# Searching among crystals that contain tellurium for a given effective hole mass

Here the search runs over 9 crystals that contain tellurium. The aim is an effective hole mass of 0.51 mₑ, within 0.02 mₑ, and each candidate is calculated separately with PBEsol in GPAW. The crystal structures had been relaxed beforehand with another method, rev-vdW-DF2. We begin from the minimum direct gap of the candidates, available from earlier calculations and listed below.

| candidate | structure | minimum direct gap (eV) |
|---|---|---|
| GeBi3SbTe7 | P3m1 | 0.341 |
| Ge2BiSbTe5 | P3m1 | 0.431 |
| Ga4TeSe2S | Cm | 0.801 |
| Ge4TeSe2S | Pm | 0.623 |
| Pb4TeSe2S | Pm | 0.368 |
| ScGeSb3Te7 | P3m1 | 0.431 |
| W4Te7Se | P3m1 | 0.674 |
| GeBiSbTe4 | R3m | 0.329 |
| Sn2Pb2Te3Se | Pm | 0.504 |

Earlier results for crystals that contain tellurium show that those with a larger minimum direct gap mostly have a larger effective hole mass. This guides the choice of the next candidate.

The first candidate is GeBiSbTe4, whose effective hole mass comes out as 0.06 mₑ. The result lies below the target. We therefore turn to a crystal with a larger minimum direct gap, namely Sn2Pb2Te3Se (0.504 eV), and obtain 0.20 mₑ. Since the value is too low, the next candidate is Ge4TeSe2S, with a larger minimum direct gap of 0.623 eV. Its result is 0.52 mₑ. Since the result is within the tolerance, the search has found its crystal.